For SrCa2F6 (P-3m1), the biaxial strain in the (0001) plane giving a volume per atom of 13.99 Å³ (within 0.03 Å³) is determined by PBEsol calculations in Quantum ESPRESSO. Runs can be made at -3.6, -2.4, -1.2 and 0 % and at no other settings.

The run at −2.4 % comes first and gives 13.80 Å³. Because stretching a crystal usually gives it more volume, a value that is too low points to the next setting, 0 %. It gives 14.14 Å³. A straight line through the last two runs reaches the target at about −1.1 %. The nearest available setting, −1.2 %, gives 13.97 Å³. This satisfies the target within tolerance, and the search ends.

The runs described above are collected below in the order performed.

```
strain (%)	volume per atom (Å³)
-2.4	13.80
0	14.14
-1.2	13.97
```